Which of these 10 films with (10-10) faces has a surface energy of 0.35 J/m², within 0.07 J/m²? The surface energy is calculated for one candidate at a time with CHGNet 0.3.0 in the chgnet package. From earlier calculations, we already know the mean nearest-neighbour distance of every candidate. The table lists them.

\begin{tabular}{lrrr}
\hline
candidate & crystal structure & film & mean nearest-neighbour distance (Å) \\
\hline
CoPdO2(10-10) & R-3m & 5.0 Å & 1.88 \\
MgCd5SeS5(10-10) & P31m & 12.4 Å & 2.52 \\
Ni(10-10) & hcp & 4.3 Å & 2.41 \\
PdTe2(10-10) & CdI2 type & 7.1 Å & 2.68 \\
ZrTi2C3(10-10) & P-3m1 & 11.0 Å & 2.10 \\
MgZnSe2(10-10) & P6\_3mc & 3.6 Å & 2.43 \\
NiTe(10-10) & NiAs type & 6.9 Å & 2.59 \\
ZnS(10-10) & P6\_3mc & 11.1 Å & 2.29 \\
Ag(10-10) & P6\_3/mmc & 5.1 Å & 2.86 \\
CrAg2O2(10-10) & P-3m1 & 5.0 Å & 2.06 \\
\hline
\end{tabular}

Among films with (10-10) faces, a larger mean nearest-neighbour distance has mostly gone with a lower surface energy in earlier results. That guides the choice here.

The first candidate is PdTe2(10-10). Its surface energy comes out at 0.17 J/m². That is too low, so next is a crystal with a smaller mean nearest-neighbour distance. This is NiTe(10-10), at 2.59 Å, and it gives 0.33 J/m². This is the crystal we were looking for, so the search stops here.